Target: a volume per atom of 12.75 Å³, within 1.00 Å³, among 9 crystals of two elements. Method: PBE in VASP, one candidate per run. The following table lists the candidates with their mean atomic mass, which is known beforehand.

| candidate | structure | mean atomic mass (u) |
|---|---|---|
| AlP5 | F-43m | 30.31 |
| Tl2Se | rutile | 162.58 |
| MgBe | P4mm | 16.66 |
| SnH2 | P2/m | 40.24 |
| Tl2Pb | antifluorite | 205.32 |
| CaB3 | P6/mmm | 18.13 |
| TaI3 | ReO3 type | 140.41 |
| BAs | wurtzite | 42.87 |
| Al4In | Im-3m | 44.55 |

A guide for the search comes from earlier results for crystals of two elements. Within this group, a higher mean atomic mass mostly goes with a larger volume per atom.

Candidate 1 is TaI3, giving 43.73 Å³. The result lies above the target, which points to a lower mean atomic mass. The next candidate is CaB3, with 18.13 u, and it gives 12.81 Å³. This crystal is the one that was looked for, so the search ends here.